Exercise: which of 13 crystals that contain zirconium has a formation energy of −0.25 eV/atom, within 0.06 eV/atom? The formation energy is calculated with PET-OMat-S in UPET, one candidate at a time. We already know the mean nearest-neighbour distance of every candidate from earlier calculations. The values are as follows.

| candidate | structure | mean nearest-neighbour distance (Å) |
|---|---|---|
| ZrWSn2S8 | C2/m | 2.4944 |
| Zr2FePt3 | R-3m | 2.7005 |
| ZrInCdNi2 | Cmmm | 2.6380 |
| ZrAlN2 | P-3m1 | 2.1574 |
| ZrTaV2Si8 | C222 | 2.5441 |
| Zr2CN | Fmmm | 2.3138 |
| Zr3Ta3C4 | P3m1 | 2.2188 |
| ZrHf2WN4 | P-3m1 | 2.2631 |
| Zr2Hf2TiN5 | R-3m | 2.2403 |
| ZrZn3 | Cu3Au type | 2.8786 |
| ZrCo6SiGe5 | P-6m2 | 2.4286 |
| ZrHf2TiN4 | I4/mmm | 2.2259 |
| Zr2NiPt | P4/mmm | 2.8237 |

Earlier results for crystals that contain zirconium show that those with a larger mean nearest-neighbour distance mostly have a higher formation energy. We use this to choose the next candidate.

The search begins with ZrHf2WN4, which gives −1.09 eV/atom. This is too low. So we pick a crystal with a larger mean nearest-neighbour distance: ZrInCdNi2, with 2.6380 Å. It gives −0.22 eV/atom. This crystal meets the target of −0.25 eV/atom. We stop after two runs.